Calculations with PBEsol, performed in the unnamed code, are used to find the biaxial strain in the plane normal to [001] that brings the volume per atom of Ga3Co (P4_2/mnm) to 15.39 Å³ within 0.05 Å³. Only the settings -3.19, 0, +1.66 and +2.65 % could be sampled in the runs.

At 0 %, a value of 15.13 Å³ is obtained.

The last value was found to be too low. This points to the side of +1.66 %, because stretching a crystal usually gives it more volume, and a value of 15.39 Å³ was obtained with that setting. This is within the tolerance of the target, 15.39 Å³, and the search was ended after two runs.